Here the goal is an elastic constant C44 of 84.45 GPa, to within 7.00 GPa, and the candidates are 12 crystals that contain tungsten. Using PET-OMAD-S in UPET, we calculate them one at a time. The table below collects the formation energy of each candidate, taken from earlier calculations.

```
candidate  structure  formation energy (eV/atom)
W3Mo4            R3m                        0.00
Ta8W          I4/mmm                       −0.01
ZrTaWC3         P3m1                       −0.55
WMoN2          P-3m1                       −0.51
TaNb2WC2        P3m1                       −0.46
W3Si4         I4/mmm                       −0.37
TaRuWMo        F-43m                       −0.10
ZrW3Si7Ge       I4mm                       −0.38
AlW2N       P6_3/mmc                       −0.11
Al10WMo         P312                       −0.19
Al5AuW2       P4/mmm                       −0.07
WSiC2          P-4m2                        0.28
```

Past results for crystals that contain tungsten point the way, since a higher formation energy in these crystals has mostly come with a lower elastic constant C44. The search begins with AlW2N, giving 94.89 GPa. The value lies above the target. A crystal with a higher formation energy should help, so Al5AuW2 (−0.07 eV/atom) is next, giving 81.05 GPa. This is the crystal we were looking for.